Finding the biaxial strain in the (11-20) plane that gives AlBN2 (R3m) a chosen band gap

For AlBN2 (R3m), we search for the biaxial strain in the (11-20) plane at which the band gap equals 3.09 eV within 0.01 eV. All runs use PBE in GPAW 26.7.0. Runs are possible at -3, -2, -1 and 0 %, and at no other setting.

A first run at 0 % returns 3.14 eV.

The run at the extreme setting returns a value above the target. This leaves settings on one side only, and the next candidate there is -2 %. It yields 3.09 eV. With this run the target 3.09 eV is met within the tolerance. The search is complete after two runs.